Which of 13 crystals of the CsCl type has an elastic constant C44 of 63.2 GPa, within 5.0 GPa? The elastic constant C44 is calculated with PBEsol in VASP 6.6.1, one candidate at a time.

Known mean nearest-neighbour distance of the candidates, from earlier calculations, is listed below.

| candidate | mean nearest-neighbour distance (Å) |
|---|---|
| GaCo | 2.4593 |
| NaAg | 3.0241 |
| TiAu | 2.7901 |
| LiZr | 2.8762 |
| AlIr | 2.5903 |
| HfCu | 2.7639 |
| AlOs | 2.5936 |
| HfOs | 2.7881 |
| GaIr | 2.6166 |
| GaRh | 2.5944 |
| TiTc | 2.6556 |
| NaPb | 3.2763 |
| ScAg | 2.9314 |

The choice is guided by earlier results for crystals of the CsCl type: where the mean nearest-neighbour distance is larger, the elastic constant C44 is mostly lower.

1. The search starts with AlOs, which gives 164.1 GPa.
2. Too high. Next comes NaAg, with a larger mean nearest-neighbour distance of 3.0241 Å, giving 24.9 GPa.
3. A straight line through the last two results puts the target at a mean nearest-neighbour distance of about 2.9057 Å. Of those left, ScAg comes nearest (2.9314 Å) and gives 48.3 GPa.
4. On a straight line through the last two points, the target lies near a mean nearest-neighbour distance of 2.8724 Å. LiZr (2.8762 Å) is nearest and yields 47.2 GPa.
5. The rule of thumb fails for LiZr, whose result moved off target. Since mean nearest-neighbour distance is not all that counts, more candidates follow. To bring the value up, TiAu follows, whose mean nearest-neighbour distance of 2.7901 Å is smaller. Result: 65.6 GPa.

This is the crystal that was sought, and the search ends.